Search over biaxial strain in the (0001) plane for a target volume per atom in Cd2HgTe2Se (P3m1)

At which biaxial strain in the (0001) plane does the volume per atom of Cd2HgTe2Se (P3m1) come to 32.96 Å³, within 0.04 Å³? Calculations with PET-MAD-S 1.6 in UPET are used to answer this. Runs are possible at -0.75, 0, +0.75 and +1.5 % only, so the answer has to be one of these settings.

The first run, at 0 %, gives 33.27 Å³.

With the value too high, the choice of the next setting follows from the fact that stretching a crystal usually gives it more volume. It is −0.75 %, with a result of 32.98 Å³. This is within the tolerance, and the search ends after two runs.